We want the bulk modulus of BaClF (P4/nmm) to be 56 GPa, give or take 1 GPa. The setting we change is the pressure. Each run is a PBEsol calculation in Quantum ESPRESSO 7.5. Keep the available settings in mind. They are 0, 1.5, 3 and 6 GPa, and nothing in between.

Our first setting is 6 GPa. It gives 76 GPa.

Since the first setting was at the end of the list and gave a value that is too high, the remaining settings all lie on one side. We take 1.5 GPa. The result is 55 GPa.

Good, that is within the tolerance. No more runs are needed.